The band gap of ZrHf3O8 (Amm2) depends on the biaxial strain in the (001) plane. We seek the setting that gives 3.846 eV, within 0.030 eV, using calculations with optB88-vdW in VASP 6.6.1. All structures entered the calculations in the form obtained from an earlier relaxation with r2SCAN. The admissible settings for a run are 0, +1, +2 and +3 %. No other values can be treated.

A first calculation at 0 % gives a value of 4.452 eV. The first run was made at the extreme setting, and the value obtained is too high. Only settings on one side remain, so +1 % is taken next. It gives 4.250 eV. Drawing a straight line through the two most recent points, we expect the target at roughly +3.0 %. The closest setting we can use is +3 %. It gives 3.854 eV. The result is within the tolerance, so the target of 3.846 eV is met and no further runs are needed.